Which biaxial strain in the plane normal to [001] gives Pt (fcc) a pressure of 1.1 GPa, within 0.2 GPa? We find out by calculation with PBE in the unnamed code. Runs are available only at -3, -2.5, -2, -1.5, -1, -0.5, +0.5, +1, +1.5, +2, +2.5 and +3 %.

First run: at +1.5 %, the result is −1.8 GPa. At this point the value is too low. A known fact helps here: stretching a crystal lowers the pressure in it. It points the search toward −2 %. The value for −2 % is 3.5 GPa.

By a linear estimate, the target lies at about −0.42 %. The nearest setting available is −0.5 %, which yields 0.8 GPa. The target lies between the results at −2 % and −0.5 %. So the next run is at −1 %, between the two. It gives 1.6 GPa. The target, 1.1 GPa, falls between the results for −1 % and −0.5 %. These two settings are neighbours. Neither run comes within the tolerance. −0.5 % is closest, with 0.8 GPa. Linear interpolation puts the target at about −0.69 %.